The task is to find, among 10 point defects in crystals that contain silicon, one with a maximum gap near the Fermi level within 0.100 eV of 1.635 eV. Each candidate requires a separate r2SCAN calculation in the unnamed code. Earlier calculations give the following values of change in volume per atom for the candidates.

| candidate | crystal structure | defect | change in volume (%) |
|---|---|---|---|
| Mg2SiO4 | spinel | Sb-doped, cell of 56 atoms | 3.633 |
| Mg2SiGeN4 | P2_1 | Al-doped, cell of 32 atoms | 0.266 |
| CdSiP2 | I-42d | 25% Zn | -2.708 |
| MgSiN2 | Pna2_1 | 3.12% Se | 2.877 |
| MgCu2SiS4 | Pmn2_1 | Cl-doped, cell of 32 atoms | 1.695 |
| Cu2SiS3 | Cmc2_1 | Cd-doped, cell of 36 atoms | 2.540 |
| Si3Ge4Sn | P-43m | Ga-doped, cell of 32 atoms | -1.491 |
| Mg2SiSnO6 | R3 | B-doped, cell of 40 atoms | 1.297 |
| Mg2Zn2SiGeS8 | C2/m | Ga-doped, cell of 56 atoms | -0.103 |
| HfSiO4 | I4_1/amd | Ba-doped, cell of 48 atoms | 4.322 |

The choice is guided by earlier results for point defects in crystals that contain silicon, in which a larger change in volume per atom was mostly accompanied by a larger maximum gap near the Fermi level.

1. Calculation begins with Al-doped Mg2SiGeN4, which gives 3.646 eV.
2. Since the value lies above the target, CdSiP2 with 25% Zn is chosen for its smaller change in volume per atom of -2.708 %. It yields 1.589 eV.

The tolerance is met, and this crystal is the one looked for. The search took two runs.